# Target distance to the site's neighbours for Ti3PdSi4 (Pm): search over share of Si replaced by Bi

The aim is to find the share of Si replaced by Bi at which the distance to the site's neighbours of Ti3PdSi4 (Pm) reaches 2.61 Å, within 0.02 Å. This is determined by calculations with optB88-vdW in CP2K. Runs can be performed at 0, 6.25, 12.5 and 25 %, and at no other setting.

The search starts at 25 %, with a result of 2.98 Å. The first run used the extreme setting at one end of the available range, and its value was already too high. Only settings on one side of it could therefore bring the value down, and the next run used 12.5 %, which gave 2.94 Å. Not far enough yet, though in the right direction. At 6.25 %, further along, the result is 2.89 Å. Moving further in the same direction, the next run at 0 % gives 2.62 Å, since the last step was not sufficient. The deviation from the target is within the tolerance. The search therefore ends.